The question addressed here is which of 15 crystals that contain fluorine reaches a minimum direct gap of 1.73 eV, with a tolerance of 0.30 eV. It is answered by calculating the minimum direct gap with AM05 in VASP, candidate by candidate. All structures used here were previously relaxed with r2SCAN. The table below gives the known mean atomic mass for every candidate.

| candidate | mean atomic mass (u) |
|---|---|
| CaF2 (rutile) | 26.0 |
| K2GeF6 (P-3m1) | 29.4 |
| CaF2 (Pnnm) | 26.0 |
| Rb2KAsF6 (Fm-3m) | 39.9 |
| CaF2 (Pnma) | 26.0 |
| RbKCa2F6 (Fm-3m) | 31.9 |
| Sr2Au2SeSF2 (P4mm) | 89.8 |
| CaF2 (P6_3/mmc) | 26.0 |
| CaF2 (fluorite) | 26.0 |
| Rb2KInF6 (Fm-3m) | 43.9 |
| K2TiF6 (P-3m1) | 26.7 |
| Cd2HgF6 (P-3m1) | 59.9 |
| Ba2CuO2F (R-3m) | 64.9 |
| Rb2KScF6 (Fm-3m) | 36.9 |
| Sr2Cu2SeSF2 (P4mm) | 56.4 |

Earlier results for crystals that contain fluorine show that those with a higher mean atomic mass mostly have a smaller minimum direct gap. This trend guides the choice of the next candidate. For the first candidate, CaF2 (P6_3/mmc), the calculation yields 6.08 eV. With the value too high, Cd2HgF6 is chosen next for its higher mean atomic mass of 59.9 u. The calculation returns 1.89 eV. The result is within the tolerance, and the search ends with this crystal.